This report tracks a search among 11 crystals with the fluorite structure for a minimum optical phonon frequency of 181.4 cm⁻¹ within 5.0 cm⁻¹, using r2SCAN in the unnamed code, one candidate per run.

Each candidate's mean atomic mass is known beforehand:

| candidate | mean atomic mass (u) |
|---|---|
| NiCu2 | 61.9 |
| NbH2 | 31.6 |
| CaF2 | 26.0 |
| HfO2 | 70.2 |
| RuSi2 | 52.4 |
| PdSi2 | 54.2 |
| BaF2 | 58.4 |
| ZrO2 | 41.1 |
| MgF2 | 20.8 |
| NiSi2 | 38.3 |
| PtSi2 | 83.8 |

The choice is guided by earlier results for crystals with the fluorite structure: there, a higher mean atomic mass mostly means a lower minimum optical phonon frequency.

We start with PdSi2. Its minimum optical phonon frequency comes out as 246.9 cm⁻¹. This is too high, so next is a crystal with a higher mean atomic mass: BaF2, with 58.4 u. It gives 184.6 cm⁻¹. This crystal fits the target within tolerance, so the search stops here.